Selecting one of the crystals of four elements by its maximum zone-centre phonon frequency without LO shift

The question is which of the 12 crystals of four elements reaches a maximum zone-centre phonon frequency without LO shift of 876.42 cm⁻¹ within 20.00 cm⁻¹. Each candidate gets its own calculation with SevenNet-0 in SevenNet 0.13.0.

The candidates and their mean nearest-neighbour distances from earlier calculations are listed in the table.

\begin{tabular}{lr}
\hline
candidate & mean nearest-neighbour distance (Å) \\
\hline
FeNiSiGe (P2\_1) & 2.3526 \\
La2LuY3O9 (Cm) & 2.2839 \\
CuGeSN (P6\_3mc) & 1.8513 \\
Al4GaBN6 (P3m1) & 1.8183 \\
CoPtSiGe (Pmc2\_1) & 2.3381 \\
CsNaTa2O6 (Amm2) & 2.0974 \\
CoNiRuGe6 (P3m1) & 2.4704 \\
Ba2ZnMoO6 (Fm-3m) & 2.1689 \\
Al2Tl2SO3 (R-3m) & 2.2073 \\
TiTaNbN3 (Amm2) & 2.2057 \\
HfNiPtSi2 (I-4m2) & 2.4389 \\
La2Y2N3F3 (Pm) & 2.3316 \\
\hline
\end{tabular}

In crystals of four elements, mean nearest-neighbour distance and maximum zone-centre phonon frequency without LO shift mostly move in opposite directions, according to earlier results. So a larger mean nearest-neighbour distance points to a lower maximum zone-centre phonon frequency without LO shift. This guides the choice. First comes CoPtSiGe, with a maximum zone-centre phonon frequency without LO shift of 359.34 cm⁻¹. This is below the target. A candidate with a smaller mean nearest-neighbour distance is needed, and CuGeSN (1.8513 Å) is chosen. It gives 886.85 cm⁻¹. This crystal matches the target. The search ends after two runs.